### Sn3Se2S4 (Cm): tuning the volume per atom through the biaxial strain in the (001) plane

Calculations with r2SCAN+D3(BJ) in VASP are used to find a biaxial strain in the (001) plane for Sn3Se2S4 (Cm). At that setting, the volume per atom should equal 24.04 Å³ within 0.03 Å³. Only the settings -2.25, -1.5, -0.75 and 0 % can be computed. Values between them are not available.

A first calculation at -2.25 % yields 23.38 Å³. So far the result is too low. It is known that stretching a crystal usually gives it more volume. The search therefore moves to -1.5 %. The value there is 23.61 Å³. A straight line through the last two runs reaches the target at about -0.10 %. The nearest available setting is 0 %. It gives 24.05 Å³. The target of 24.04 Å³ is thus met. The search required three runs.

The following table summarises the runs. The order is that in which they were carried out.

```
strain (%),volume per atom (Å³)
-2.25,23.38
-1.5,23.61
0,24.05
```